Target density of NiPd5Ge3 (Amm2): scan in biaxial strain in the (001) plane

Calculations with VASP 6.6.1 at the TPSS level are used to find the biaxial strain in the (001) plane at which NiPd5Ge3 (Amm2) has a density of 10.419 g/cm³ ± 0.008 g/cm³. Runs exist for -2.4, -1.6, -0.8 and 0 % only. Other settings are not covered.

The first run, at 0 %, gives 10.306 g/cm³. The current value is too low. Since stretching a crystal usually lowers its density, the next setting is -0.8 %, which gives 10.366 g/cm³. From the last two points, a straight line predicts the target at about -1.51 %. Running at -1.6 %, the nearest available value, gives 10.421 g/cm³. This value meets the target within the tolerance, and the search is finished after three runs.

Each run is given below, in the sequence in which it was carried out.

```
strain (%),density (g/cm³)
0,10.306
-0.8,10.366
-1.6,10.421
```